We want to know the thickness of a film with (111) faces for which the surface energy of Ru (fcc) comes to 2.850 J/m² within 0.008 J/m². Calculations with PBEsol, carried out in CP2K, will tell us. For this task, the runs have been set up at 6.5, 10.9, 15.2 and 19.6 Å and at no other settings.

The first calculation, at 6.5 Å, yields 2.731 J/m². Run one took an extreme setting and fell short. Settings on one side are all that is left. Trying 15.2 Å gives 2.868 J/m². With the target enclosed by the runs at 6.5 Å and 15.2 Å, a setting between the two, 10.9 Å, is the natural next step. It yields 2.846 J/m². Since the value now falls within the tolerance, no further runs are needed, and the search finishes after three runs.